For Hf2Ti3C2N3 (R3m), the task is to find the biaxial strain in the (0001) plane at which the volume per atom equals 10.35 Å³ to within 0.04 Å³. The runs below are r2SCAN calculations done in VASP 6.6.1. Calculations are available at -2.4, -1.2, 0, +1.2 and +2.4 % and at no other settings.

A first calculation at 0 % yields 10.69 Å³.

At this point the value is too high. It is known that stretching a crystal usually gives it more volume, so the search moves to −2.4 %. The result there is 10.33 Å³.

With this result close enough to 10.35 Å³, the search ends after two runs.

An interpolation between the runs places the exact value of 10.35 Å³ near −2.27 %.